We looked for the thickness of a film with (11-20) faces at which VGaC2 (R3m) has a mean nearest-neighbour distance of 1.871 Å, to within 0.001 Å, using PET-OMat-S in UPET. Only the settings 4.9, 6.6, 8.2 and 9.9 Å were available for the runs.

The first run, at 8.2 Å, gave 1.889 Å.

The value was above the target. Since the direction was not yet known, we tried 9.9 Å next and got 1.892 Å.

Wrong direction. We switched to the other side with a run at 4.9 Å, which gave 1.871 Å.

This was within the tolerance, so the search ended after three runs.